Selection from crystals of four elements by minimum direct gap

Using VASP with revTPSS, the minimum direct gap was computed candidate by candidate to find which of 9 crystals of four elements comes to 0.862 eV within 0.100 eV. From earlier calculations, the formation energy is already known for every candidate. These values are collected below.

```
candidate          formation energy (eV/atom)
Al3GaB2As6 (P31m)                       -0.14
YSc3In4N8 (P3m1)                        -0.75
Li2SnTeO6 (R3)                          -1.62
Cs2CdSe2O6 (R-3m)                       -1.26
CdPbTeSe (R3m)                          -0.42
Ba2ZrTiO6 (Fm-3m)                       -3.23
BaSrBrN (R3m)                           -1.33
Al2Ga2InSb5 (Cm)                        -0.07
LaLuAl2O6 (P-3m1)                       -3.17
```

The choice of candidates was guided by earlier results for crystals of four elements, in which those with a higher formation energy mostly show a smaller minimum direct gap.

To begin, Al2Ga2InSb5 is taken, giving a minimum direct gap of 0.618 eV. Below target. Next is CdPbTeSe, chosen for its lower formation energy (-0.42 eV/atom), with the result 0.933 eV. The search thus ends with this crystal, which meets the target within the tolerance.